## SiGeSn2O8 (Cmmm): setting the volume per atom by varying the strain along [001] under uniaxial stress

At which strain along [001] under uniaxial stress does the volume per atom of SiGeSn2O8 (Cmmm) come to 10.562 Å³, within 0.009 Å³? This was determined from MACE-MPA-0 calculations in MACE 0.3.16. Only a fixed set of settings can be used for the runs, namely -2.4, -1.2, 0, +1.2 and +2.4 %.

A first calculation was made at +2.4 %, giving 10.734 Å³. The value so far is too high. Since stretching a crystal usually gives it more volume, the next run uses +1.2 %, which gives 10.690 Å³. A straight line through the last two runs reaches the target at about -2.3 %. The nearest available setting is -2.4 %, which gives 10.560 Å³. The target of 10.562 Å³ is thus met within tolerance, and the search stops here.